We search 12 crystals that contain lead for a band gap of 0.85 eV within 0.20 eV, running HSE06@PBE in GPAW on one candidate after another. We relax all structures with rev-vdW-DF2 before these calculations.

We have the mean atomic mass for all candidates in advance, as listed here.

| candidate | mean atomic mass (u) |
|---|---|
| HgPb2I6 (P3m1) | 152.93 |
| Ag2PbSbI (P3m1) | 134.32 |
| Ge3PbTe2SeS (Pm) | 98.92 |
| GePbSeS (Pmn2_1) | 97.72 |
| Sn2Pb2Se3S (Pm) | 115.10 |
| ZnPb2F6 (Immm) | 65.97 |
| GePbO2 (Pnma) | 77.96 |
| BaSn2PbF8 (C2/m) | 61.16 |
| Sr2Pb2SO3 (Fmm2) | 83.71 |
| ZnPbNCl (P3m1) | 80.51 |
| Pb3P2O8 (R-3m) | 62.43 |
| Ag2PbBiI (P3m1) | 151.76 |

Among crystals that contain lead, those with a higher mean atomic mass mostly have a smaller band gap, according to earlier results. We use this to choose the next candidate.

The first candidate is GePbO2, with a band gap of 2.63 eV.

Too high. The next choice is Sn2Pb2Se3S, with a higher mean atomic mass of 115.10 u, and it returns 1.09 eV.

That is too high, so the next candidate has a higher mean atomic mass: Ag2PbSbI, at 134.32 u. It gives 0.93 eV.

The result lies within the tolerance, so this is the crystal we look for, found after three runs.